Solving for the strain along [1-100] under uniaxial stress at which Ca3Ag3AsP2 (P-6) reaches a target volume per atom

The question is at which strain along [1-100] under uniaxial stress the volume per atom of Ca3Ag3AsP2 (P-6) reaches 19.45 Å³. A tolerance of 0.01 Å³ is allowed. Calculations with PBEsol in VASP answer it. The search is limited to the settings -3, -2, -1 and 0 %.

A run at -1 % comes first. It returns 19.54 Å³. The value so far is too high. We know that stretching a crystal usually gives it more volume. The next setting is therefore -3 %. It gives 19.35 Å³. Draw a straight line through the last two points. It meets the target near -1.9 %. At -2 %, the closest setting, we get 19.45 Å³. That lies within the tolerance. The search took three runs.